At which strain along [001] under uniaxial stress does the mean nearest-neighbour distance of Sc2InN3 (I4/mmm) reach 2.2239 Å, within 0.0020 Å? Calculations with PET-OMAD-S in UPET 0.3.1 answer this. The available settings are -2.4, -1.2, 0, +1.2 and +2.4 %. No others can be used.

The search begins at 0 %, with a result of 2.2071 Å. The current result is too low. Because stretching a crystal usually moves its atoms apart, the search turned to +2.4 %, which gave 2.2232 Å. This matches the target within the tolerance, so the search ends after two runs.